The task: find, among 12 crystals that contain scandium, a crystal whose density equals 6.126 g/cm³ to within 0.080 g/cm³. r2SCAN calculations in VASP handle one candidate at a time. The table below lists the known mean atomic mass of each candidate.

```
candidate	structure	mean atomic mass (u)
ScAuSe2	R-3m	99.97
Sc2GaInN4	P2/m	41.31
CaScSiH	P-6m2	28.53
ScGa2N3	P3m1	37.74
ScAl2GaSe6	R3	64.25
Sc2SeO2	I4/mmm	40.18
YScAl2O6	P-3m1	28.38
ScAlGeO	R-3m	40.14
LaSc4AlN6	C2/m	35.81
Y2Sc3N5	Immm	38.27
La2ScAlO6	P4/mmm	44.58
Sc3TaO7	C222_1	38.89
```

Earlier results for crystals that contain scandium show that those with a higher mean atomic mass mostly have a higher density. We use this to guide the choice. The search begins with ScGa2N3 and obtains 5.028 g/cm³. Since the value is too low, we choose La2ScAlO6, with a higher mean atomic mass of 44.58 u, and obtain 6.155 g/cm³. With this the target 6.126 g/cm³ is reached, and this crystal is our answer. The search uses two runs.